# Selecting from films with (10-10) faces by electron affinity

Among 13 films with (10-10) faces, the search looks for an electron affinity of 3.3 eV, within 0.1 eV. Each candidate is calculated in turn with PBE in CP2K 2026.2. Earlier calculations give the following band gap for the candidates.

```json
[
  {"candidate": "KAlMo2O8(10-10)", "crystal structure": "P-3m1", "film": "4.9 Å", "band gap (eV)": 0.50},
  {"candidate": "GeSn(10-10)", "crystal structure": "P-3m1", "film": "3.8 Å, H-capped", "band gap (eV)": 0.40},
  {"candidate": "B6As2PN3(10-10)", "crystal structure": "P31m", "film": "13.4 Å", "band gap (eV)": 0.30},
  {"candidate": "LaI3(10-10)", "crystal structure": "P6_3/m", "film": "7.9 Å", "band gap (eV)": 2.54},
  {"candidate": "SiGe3(10-10)", "crystal structure": "P6_3mc", "film": "13.9 Å, H-capped", "band gap (eV)": 0.61},
  {"candidate": "AlP(10-10)", "crystal structure": "wurtzite", "film": "10.1 Å", "band gap (eV)": 1.93},
  {"candidate": "ZnSe(10-10)", "crystal structure": "wurtzite", "film": "7.0 Å", "band gap (eV)": 1.83},
  {"candidate": "K2PtF6(10-10)", "crystal structure": "P-3m1", "film": "20.4 Å", "band gap (eV)": 2.45},
  {"candidate": "Ge(10-10)", "crystal structure": "R-3", "film": "3.6 Å, H-capped", "band gap (eV)": 2.07},
  {"candidate": "GaIn5P6(10-10)", "crystal structure": "P31m", "film": "6.2 Å", "band gap (eV)": 1.25},
  {"candidate": "K2Si2Pb2O7(10-10)", "crystal structure": "P-3", "film": "14.9 Å", "band gap (eV)": 3.11},
  {"candidate": "SiO2(10-10)", "crystal structure": "P3_121", "film": "15.9 Å", "band gap (eV)": 2.41},
  {"candidate": "MgO(10-10)", "crystal structure": "P6_3/mmc", "film": "12.2 Å", "band gap (eV)": 3.09}
]
```

Earlier results for films with (10-10) faces show that those with a larger band gap mostly have a smaller electron affinity. This guides the choice here.

1. For B6As2PN3(10-10), the first candidate, the result is 3.9 eV.
2. The result exceeds the target, so the search moves to a larger band gap: SiGe3(10-10) (0.61 eV) yields 3.7 eV.
3. Joining the last two results by a straight line points to a band gap of about 1.23 eV. Among the rest, GaIn5P6(10-10), at 1.25 eV, is closest. Its result is 4.3 eV.
4. The result for GaIn5P6(10-10) moved away from the target, against the rule of thumb. Band gap is not all that counts. The search goes on. To bring the value down, Ge(10-10) (band gap 2.07 eV, so larger) is tried: 3.3 eV.

Ge(10-10) meets the target with 3.3 eV, after four runs.